# Finding the pressure at which ZnPbTeS (P4/mmm) has the lattice parameter a we want

Which pressure brings the lattice parameter a of ZnPbTeS (P4/mmm) to 4.1203 Å? We accept anything within 0.0020 Å. To find out, we run optB88-vdW in CP2K. Nothing between the listed points is computed. The available settings are 0, 0.5, 1 and 1.5 GPa.

The first run is at 0 GPa. It gives 4.1306 Å. The value came out too high. What we know is that pressure usually shortens the lattice parameters. So 0.5 GPa is the sensible next step. It gives 4.1197 Å. That result falls inside the tolerance. The search ends here, with two runs in total. An interpolation between the runs puts exactly 4.1203 Å at roughly 0.472 GPa.